**Search over strain along [100] under uniaxial stress for a target band gap of Sc2Ti2O7 (C2/m)**

For Sc2Ti2O7 (C2/m), the strain along [100] under uniaxial stress was sought at which the band gap equalled 4.157 eV to within 0.004 eV. The band gap was calculated with r2SCAN using VASP 6.6.1. The calculations used structures that had previously been relaxed with PBEsol. Runs were possible only at the following settings: -0.75, 0, +0.75 and +1.5 %.

The initial setting was -0.75 %, for which 4.093 eV was obtained.
Because the opening run sat at an extreme of the range and its result fell short of the target, the search continued from the one side left open. Setting +0.75 % was tried next and yielded 4.155 eV.
As this was within the tolerance, the search stopped at that point.